**Which of the films with (110) faces has the ionisation energy I was after**

Here the goal is an ionisation energy of 5.99 eV, to within 0.06 eV, among 12 films with (110) faces. I did the calculations one by one with PBEsol in the unnamed code.

From earlier calculations I already had the band gap of each candidate:

<table>
<tr><th>candidate</th><th>crystal structure</th><th>film</th><th>band gap (eV)</th></tr>
<tr><td>In5Sb2As3(110)</td><td>–</td><td>11 Å, Sb at the surface</td><td>0.398</td></tr>
<tr><td>GaN(110)</td><td>zinc blende</td><td>8.0 Å</td><td>1.531</td></tr>
<tr><td>AlAs(110)</td><td>–</td><td>14 Å, As at the surface</td><td>0.760</td></tr>
<tr><td>Ge3Sn(110)</td><td>C2/m</td><td>11.9 Å, H-capped</td><td>0.438</td></tr>
<tr><td>LaH3(110)</td><td>Fm-3m</td><td>5.8 Å</td><td>0.897</td></tr>
<tr><td>InCuSe2(110)</td><td>I-42d</td><td>8.2 Å</td><td>0.657</td></tr>
<tr><td>CuCl(110)</td><td>zinc blende</td><td>11.2 Å</td><td>1.536</td></tr>
<tr><td>Sr2HfSiO6(110)</td><td>Fm-3m</td><td>5.5 Å</td><td>1.613</td></tr>
<tr><td>SrF2(110)</td><td>fluorite</td><td>4.1 Å</td><td>5.952</td></tr>
<tr><td>InAs(110)</td><td>zinc blende</td><td>15.1 Å</td><td>0.454</td></tr>
<tr><td>Ca2Ti2MnO8(110)</td><td>C2/m</td><td>15.6 Å</td><td>1.749</td></tr>
<tr><td>TiO2(110)</td><td>I4_1/amd</td><td>4.0 Å</td><td>1.894</td></tr>
</table>

Among films with (110) faces, a larger band gap has mostly gone with a higher ionisation energy in earlier results. I relied on that when picking candidates. The first candidate is SrF2(110), and its ionisation energy comes out as 7.09 eV. Since the value is too high, the next choice is TiO2(110), whose band gap is smaller at 1.894 eV. The result is 6.01 eV. So this is the crystal I was looking for.